# Al2GaBN4 (P3m1): pressure needed for a given lattice parameter c

At which pressure does Al2GaBN4 (P3m1) have a lattice parameter c of 9.770 Å? Tolerance 0.008 Å. Runs use MACE-MPA-0 in MACE. The available settings are 0, 3, 6, 9 and 12 GPa. Nothing in between can be run.

Run 1, at 0 GPa, gives 9.855 Å. 3 GPa is next, because pressure usually shortens the lattice parameters and the value so far is too high. It gives 9.812 Å. From a straight line through the last two results: about 5.9 GPa. Nearest setting, 6 GPa, gives 9.773 Å. That is within the tolerance. We stop here.

Here are the runs in the order they were done.

```
pressure (GPa),c (Å)
0,9.855
3,9.812
6,9.773
```